The aim is to establish the biaxial strain in the (0001) plane for which the maximum zone-centre phonon frequency without LO shift of NiO2 (P-3m1) lies within 2 cm⁻¹ of 652 cm⁻¹. To this end, runs at several settings were made with PET-OMAD-S+D3(BJ) in UPET 0.3.1. Calculations can be performed only at the following settings: -1.5, -0.75, 0, +0.75 and +1.5 %.

The first run, at 0 %, gives 642 cm⁻¹. Being too low, this value calls for a second run, since the direction of change cannot be inferred from one result. At +1.5 % the value is 625 cm⁻¹.

According to a straight line through the last two points, the target lies at about -0.88 %. Of the available settings, -0.75 % is nearest. It yields 651 cm⁻¹. This result agrees with the target of 652 cm⁻¹ within the tolerance, and the search ends after three runs.